We have 10 crystals that contain nickel and want the one whose mean nearest-neighbour distance is 2.4615 Å, give or take 0.0100 Å. Using SevenNet-0 in SevenNet 0.13.0, we compute the mean nearest-neighbour distance candidate by candidate.

Each candidate's mean atomic mass is known in advance, and the table lists it.

<table>
<tr><th>candidate</th><th>mean atomic mass (u)</th></tr>
<tr><td>NiRuSi2 (Pmn2_1)</td><td>54.0</td></tr>
<tr><td>Ni2BrN (P-6m2)</td><td>52.8</td></tr>
<tr><td>CeNi2Si2 (I4/mmm)</td><td>62.7</td></tr>
<tr><td>LaZnNiSi (Cmmm)</td><td>72.8</td></tr>
<tr><td>NiW (P4/mmm)</td><td>121.3</td></tr>
<tr><td>NiRuSi4 (P4/mmm)</td><td>45.4</td></tr>
<tr><td>NiPt3Si2Ge2 (Pm)</td><td>105.7</td></tr>
<tr><td>Ni2AuIr (Pmmm)</td><td>126.6</td></tr>
<tr><td>ZrNiRuSi2 (I-4m2)</td><td>61.4</td></tr>
<tr><td>InNi2AuBi (P3m1)</td><td>127.6</td></tr>
</table>

For crystals that contain nickel, earlier results suggest a simple rule: a higher mean atomic mass mostly means a larger mean nearest-neighbour distance. We follow it here.

The first candidate is CeNi2Si2, and its mean nearest-neighbour distance comes out as 2.4824 Å. That is too high, so next we take a crystal with a lower mean atomic mass: ZrNiRuSi2, whose mean atomic mass is 61.4 u. It gives 2.4561 Å. That matches 2.4615 Å within the tolerance, so this crystal is our answer.